I want the volume per atom of WMo2Si6 (C222) to come to 12.882 Å³, within 0.020 Å³, and I search for the strain along [010] under uniaxial stress that achieves this with PBEsol calculations in VASP. Keep in mind that the calculations cover just -4.5, -3, -1.5 and 0 %. Values in between were not computed.

Starting at 0 %, I obtain 13.269 Å³. With the value too high, I look at what we know: stretching a crystal usually gives it more volume. This points me to −3 %, and that run gives 13.019 Å³. I fit a straight line to the last two runs and read off about −4.6 %. The run at −4.5 %, the nearest available setting, gives 12.893 Å³. With 12.893 Å³ at −4.5 %, I have reached 12.882 Å³ within the tolerance, after three runs.